Using MACE-MPA-0 in MACE, we look through 13 crystals that contain zinc one by one for an elastic constant C11 of 108 GPa, within 8 GPa.

Earlier calculations give the following mean nearest-neighbour distances for the candidates.

| candidate | structure | mean nearest-neighbour distance (Å) |
|---|---|---|
| MgZnHgS3 | P3m1 | 2.433 |
| Zn2Pt | antifluorite | 2.582 |
| MgZnAl4O8 | F-43m | 1.938 |
| Zn2CuO3 | I-4m2 | 1.994 |
| Zn4CdS5 | I-4m2 | 2.384 |
| ZnSnSe2 | R-3m | 2.801 |
| LaZnPO | R-3m | 2.431 |
| Mg2ZnS3 | P3m1 | 2.409 |
| Mg2ZnCuO4 | P4mm | 2.123 |
| Zn2PdPtO4 | R-3m | 1.982 |
| ZnBeS2 | P-6m2 | 2.202 |
| Mg2Zn3CdSe6 | P3m1 | 2.534 |
| Mn6Zn2BN | P4/mmm | 2.074 |

Among crystals that contain zinc, a larger mean nearest-neighbour distance has mostly gone with a lower elastic constant C11 in earlier results. We use this to choose the next candidate.

1. We start with Mg2ZnCuO4, which gives 290 GPa.
2. Too high, then, so we look for a larger mean nearest-neighbour distance and pick ZnSnSe2 (2.801 Å). The result is 72 GPa.
3. Too low, then, so we look for a smaller mean nearest-neighbour distance and pick Zn2Pt (2.582 Å). The result is 115 GPa.

This crystal is the one sought, which ends the search after three runs.